Finding the strain along [0001] under uniaxial stress that gives Si4Ge (R3m) a chosen minimum direct gap

This section looks for the strain along [0001] under uniaxial stress at which Si4Ge (R3m) has a minimum direct gap of 0.929 eV. A deviation of 0.020 eV is allowed. The calculations use PBE in Quantum ESPRESSO. The set of possible settings is -2, -1, 0, +1 and +2 %, and no others can be run.

The first run, at 0 %, gives 1.196 eV. This is too high. One result is not enough to tell which way to change the setting. I therefore tried -1 %, which gives 1.100 eV. I drew a straight line through the last two results. It meets the target at about -2.8 %. The nearest setting is -2 %, which gives 0.938 eV. The result matches 0.929 eV within the tolerance. So the search stops after three runs.